Searching among films with (110) faces for a crystal with a set surface energy

Goal: one of 10 films with (110) faces with a surface energy of 0.57 J/m², within 0.04 J/m². Candidates are calculated singly with r2SCAN+D4 in the unnamed code.

From earlier calculations I already have the mean nearest-neighbour distance for every candidate:

| candidate | crystal structure | film | mean nearest-neighbour distance (Å) |
|---|---|---|---|
| In(110) | fcc | 9.8 Å | 3.205 |
| ZnTe(110) | zinc blende | 13.1 Å | 2.602 |
| AgGaS2(110) | I-42d | 10.2 Å | 2.303 |
| Cd2SeS(110) | I-42d | 8.4 Å | 2.517 |
| CdTe(110) | zinc blende | 9.4 Å | 2.782 |
| ZnCdO2(110) | P4/mmm | 4.5 Å | 2.132 |
| ThSiO4(110) | I4_1/amd | 10.1 Å | 1.752 |
| GaSb(110) | zinc blende | 8.8 Å | 2.634 |
| BP(110) | zinc blende | 6.4 Å | 1.908 |
| Cu2SiS3(110) | Cmc2_1 | 5.4 Å | 2.141 |

The choice follows what earlier results show for films with (110) faces, namely that the surface energy tends to fall as the mean nearest-neighbour distance rises.

My first run is for BP(110), and the result is 2.30 J/m².

That is too high, so I take a crystal with a larger mean nearest-neighbour distance next: In(110), whose mean nearest-neighbour distance is 3.205 Å. It gives 0.50 J/m².

Since this falls short, the next candidate should have a smaller mean nearest-neighbour distance. I choose CdTe(110), at 2.782 Å, and get 0.34 J/m².

With CdTe(110) the result went the wrong way, which shows that the mean nearest-neighbour distance is not the only factor. I carry on. Since the value lies below the target, we choose a smaller mean nearest-neighbour distance and calculate ZnTe(110) (2.602 Å), which gives 0.41 J/m².

A straight line through the last two results puts the target at a mean nearest-neighbour distance of about 2.191 Å. Of the candidates left, Cu2SiS3(110) comes nearest, with 2.141 Å, and it gives 0.55 J/m².

This meets the target: Cu2SiS3(110) has 0.55 J/m², found in five runs.